Finding the right biaxial strain in its plane for a chosen mean nearest-neighbour distance in CrSiTe3 (single layer)

We look for the biaxial strain in its plane that gives CrSiTe3 (single layer) a mean nearest-neighbour distance of 2.5498 Å, within 0.0010 Å. Each run is a PBE calculation in VASP. Runs were possible at a fixed set of settings only. These were 0, +1, +2 and +3 %.

At 0 %, the calculation gives 2.5411 Å.

The current value is too low. Here the physics helps, since stretching a crystal usually moves its atoms apart. The next setting is therefore +1 %. It gives 2.5491 Å.

That is within the tolerance, and the search ends.